**Finding the biaxial strain in the (001) plane that gives CrMo5N6 (C2/m) the wanted mean nearest-neighbour distance**

The question here is at which biaxial strain in the (001) plane the mean nearest-neighbour distance of CrMo5N6 (C2/m) reaches 2.130 Å, within 0.001 Å. I answer it with calculations using SevenNet-0 in SevenNet. The calculations can be set up at -3, -2, -1 and 0 %, and at no other settings.

At 0 % the result is 2.133 Å. So far the result is too high. It is known that stretching a crystal usually moves its atoms apart. That points to −2 % as the next setting, and it gives 2.122 Å.

From the last two runs, a linear estimate gives −0.5 %. The closest setting available is −1 %, and it gives 2.128 Å. Result: no suitable setting. −1 % and 0 % are adjacent, and the target of 2.130 Å falls between their values, though neither is within the tolerance. Of the two, −1 % is closer, giving 2.128 Å. Linear interpolation suggests the target would be met at about −0.6 %.